We searched 12 crystals of space group I4/mmm for a crystal whose volume per atom equals 17.17 Å³ to within 0.40 Å³, calculating one candidate at a time with PET-OMat-S in UPET.

Known values of the mean atomic mass for all candidates were as follows.

| candidate | mean atomic mass (u) |
|---|---|
| Co2RuSi6 | 43.0 |
| Pb5Se4S | 138.4 |
| GdAg2Si2 | 85.8 |
| Co | 58.9 |
| NaGa4 | 60.4 |
| NbAs2 | 80.9 |
| Y2AlN3 | 41.1 |
| Sr2HfO4 | 59.7 |
| V3Cu2 | 56.0 |
| GdTiGe | 92.6 |
| Co2NiAg | 71.1 |
| TaBe12 | 22.2 |

Earlier results for crystals of space group I4/mmm showed that those with a higher mean atomic mass mostly had a larger volume per atom. This guided the choice of candidates.

The initial candidate, Co, gave a volume per atom of 11.02 Å³. The value was below the target. A crystal with a higher mean atomic mass, GdTiGe at 92.6 u, was calculated next and yielded 21.57 Å³. From the last two results, a straight line indicated a mean atomic mass of about 78.5 u. Of the crystals not yet calculated, NbAs2 (80.9 u) was closest and gave 17.11 Å³. This value agreed with the target of 17.17 Å³ within the tolerance, and the crystal was taken as the one sought.